# Finding the strain along [010] under uniaxial stress at which FeCoNiPt (Pmmm) reaches a wanted uniaxial stress

The task is to find the strain along [010] under uniaxial stress that brings the uniaxial stress of FeCoNiPt (Pmmm) to -1.2 GPa within 0.3 GPa. I use PBEsol in GPAW for each run. Runs are only possible at -1.5, -0.75, +0.75 and +1.5 %.

A first run at +1.5 % yields 2.7 GPa. The result is too high. I know that more stretching needs more tensile stress, so the next setting is +0.75 %. It gives 1.4 GPa.

The straight line through the last two runs crosses the target at about -0.75 %. I therefore calculate at -0.75 %, the nearest setting, which yields -1.3 GPa. This is within the tolerance, so the search ends here after three runs.